We looked for the biaxial strain in the (0001) plane at which the electronic permittivity of WMoS4 (P-6m2) comes to 12.287, give or take 0.010. All runs were done with PBE+D3(BJ) in the unnamed code. We only have calculations at 0, +0.5, +1 and +1.5 %, so those are the settings to choose from.

The first run, at 0 %, gives 12.191. At the end of the range, the first run gave a value that is too low. That leaves settings on one side only. Next is +1 %, which gives 12.319. The target lies between the results at 0 % and +1 %, so the next run is at +0.5 %, in between. It gives 12.250. Between the neighbouring settings +0.5 % and +1 % the result passes the target of 12.287, but both miss it by more than the tolerance. So no setting fits. The closest one is +1 %, with 12.319, and a straight line between the two results crosses the target at about +0.77 %.